Search over biaxial strain in its plane for a set band gap in GaInS2 (single layer)

This brief seeks the biaxial strain in its plane that brings the band gap of GaInS2 (single layer) to 1.851 eV within 0.040 eV, using PBE in VASP. Runs can be performed only at -2, -1, 0, +1 and +2 %.

The first run, at 0 %, gives 1.776 eV. Too low, but a single run cannot show which way to go. A second run at -1 % gives 1.965 eV. No available setting gives 1.851 eV within the tolerance. The neighbouring settings -1 % and 0 % bracket it, and 0 % is the closer, with 1.776 eV. On a straight line between them, the target is reached at about -0.4 %.